For ZrO2 (fluorite), the pressure giving a band gap of 3.391 eV within 0.005 eV is located with PBE calculations in GPAW. The settings available for runs are limited to 0, 2.5, 5, 7.5 and 10 GPa.

The calculation at 0 GPa yields 3.337 eV. The opening run at the outermost setting gave too low a value. The search was accordingly continued on the only side left, with 5 GPa, for which 3.392 eV was obtained. The target of 3.391 eV is thus met within the tolerance, and the search is concluded after two runs. Interpolating between the runs, a value of exactly 3.391 eV is expected at about 4.91 GPa.